A target ionisation energy among films that contain gallium

The task is to find which of 9 films that contain gallium has an ionisation energy of 6.3 eV, within 0.1 eV. The ionisation energy is calculated for one candidate at a time, with PW91 in VASP 6.6.1. Before these calculations, the structures were relaxed with PBEsol, which is not the method used for the values themselves. We begin from the band gaps obtained in earlier calculations, shown for each candidate in the table that follows.

\begin{tabular}{lrrr}
\hline
candidate & crystal structure & film & band gap (eV) \\
\hline
GaInSbAs(11-20) & R3m & 8.6 Å & 0.8 \\
LiGaS2(10-10) & P-3m1 & 9.2 Å & 1.6 \\
GaIn2As3(100) & I-4m2 & 8.4 Å & 0.9 \\
AlGa4Sb5(11-20) & R3m & 8.7 Å & 0.6 \\
VGaC2(11-20) & P6\_3mc & 8.3 Å & 0.4 \\
Ga3SbAs2(010) & Imm2 & 12.3 Å & 0.6 \\
GaInAs2(11-20) & R3m & 4.2 Å & 1.6 \\
Al2Ga3InSb6(10-10) & P31m & 19.7 Å & 0.6 \\
Ba3GaN3(0001) & – & 8 Å, Ga at the surface & 0.6 \\
\hline
\end{tabular}

For films that contain gallium, earlier results indicate that the band gap and the ionisation energy mostly rise together, with a larger band gap going with a higher ionisation energy. We let this guide the search.

1. Beginning with VGaC2(11-20), we find an ionisation energy of 4.5 eV.
2. That is too low, so the next candidate should have a larger band gap: LiGaS2(10-10), with 1.6 eV, which gives 6.3 eV.

The search is thus finished after two runs, since this crystal is the one we set out to find.